At what strain along [001] under uniaxial stress does the Fermi velocity of Sn (I4_1/amd) reach 12.181 ×10⁵ m/s, to within 0.030 ×10⁵ m/s? We answer this with calculations using PBEsol in FLEUR MaX-R8.1. Before these calculations, the structures were relaxed with r2SCAN, a different method. The setting cannot be varied freely here, because results can be obtained at -1.2, 0, +1.2 and +2.4 % and at no other values.

At 0 %, the starting point, the result is 12.568 ×10⁵ m/s. Because the value is too high and one point fixes no direction, we take a second point at +2.4 %, where we find 12.178 ×10⁵ m/s. That settles it: +2.4 % gives 12.178 ×10⁵ m/s, which meets the target of 12.181 ×10⁵ m/s after two runs.